A crystal among sheets that contain tin with the target work function

Here is how I searched 13 sheets that contain tin for a work function of 5.76 eV, to within 0.04 eV. Each candidate was calculated separately with PBE in VASP. I already had the mean nearest-neighbour distance of every candidate from previous calculations, listed below.

| candidate | mean nearest-neighbour distance (Å) |
|---|---|
| NbSnTe4 | 2.843 |
| WSnS4 | 2.454 |
| HfSnTe2SeS | 2.711 |
| HfSnSeS3 | 2.582 |
| HfSnTe4 | 2.911 |
| ZrSnSe3S | 2.595 |
| ZrHf2SnSe8 | 2.697 |
| TiSnPTe2 | 2.715 |
| MoSnSe2S2 | 2.500 |
| VSnSe2S2 | 2.483 |
| NbSn3S8 | 2.540 |
| Ge2SnTeSe3S2 | 2.571 |
| SnTe5 | 2.955 |

Earlier results for sheets that contain tin show that those with a larger mean nearest-neighbour distance mostly have a smaller work function, so I used that to guide my choice.

The first candidate was SnTe5. Its work function is 4.88 eV.

That was too low. I tried ZrSnSe3S next, with a mean nearest-neighbour distance of 2.595 Å, which is smaller, and found 5.92 eV.

Joining the last two results with a straight line, I expected the target at a mean nearest-neighbour distance of roughly 2.650 Å. So I took ZrHf2SnSe8 (2.697 Å) and got 5.76 eV.

So this is the crystal I was looking for, and I stopped after three runs.